We are looking for a crystal with a minimum direct gap of 3.000 eV, within 0.100 eV, among 12 crystals of space group Cm. The minimum direct gap of each candidate is calculated with PBEsol in ABINIT, one by one. Previous calculations provide a starting point: the volume per atom of each candidate, shown here.

```
candidate,volume per atom (Å³)
Ga4Sb2AsP,24.73
ScAlGaInO6,11.77
MgZnO2,11.80
Mg2ZnCdS4,22.20
CaMg2CdS4,24.89
Y2VInO7,15.32
AlIn3As2P2,25.35
GeSnTe2,28.58
Y2VAlO7,13.90
Mg2BeCdS4,20.73
Sc2GaInO6,11.88
ScAl3Ga2N6,11.31
```

Previous results give us a rule of thumb for crystals of space group Cm. When their volume per atom is larger, their minimum direct gap is mostly smaller, and this guides the choice.

The first candidate is GeSnTe2, with a minimum direct gap of 0.238 eV.

The result is below the target, so we turn to a crystal with a smaller volume per atom, namely Y2VAlO7 (13.90 Å³), which gives 2.953 eV.

So Y2VAlO7, with 2.953 eV, is a crystal that meets the target. It took two runs.